The aim is the strain along [010] under uniaxial stress at which the volume per atom of W6Mo (Fmmm) comes to 15.80 Å³, within 0.01 Å³. The runs use EAM in LAMMPS 22 Jul 2025. The accessible settings are limited to -0.75, 0, +0.75 and +1.5 %.

The first run, at 0 %, gives 15.85 Å³.

The value so far is too high. Since stretching a crystal usually gives it more volume, the next run uses -0.75 %, which gives 15.80 Å³.

The value falls within the tolerance, and no further runs are needed.